Finding the biaxial strain in the (10-10) plane at which SiC (wurtzite) has the required strain normal to the plane

For SiC (wurtzite), the biaxial strain in the (10-10) plane that gives a strain normal to the plane of -0.169 %, within 0.030 %, is sought here with PBEsol in Quantum ESPRESSO. The accessible settings are limited to -1, -0.5, +0.5 and +1 %, and no intermediate values can be run.

The search starts at -0.5 %, which gives 0.165 %.

Physically, a crystal that is stretched in a plane usually gets thinner across it. The value so far being too high, the next run uses +1 % and produces -0.317 %.

Using a straight line through the last two runs, the estimate is about +0.54 %. The nearest setting, +0.5 %, yields -0.161 %.

That result lies within the tolerance, so the search stops here after three runs.

Listed in the following table are all runs, in the order they were made.

| strain (%) | normal strain (%) |
|---|---|
| -0.5 | 0.165 |
| 1 | -0.317 |
| 0.5 | -0.161 |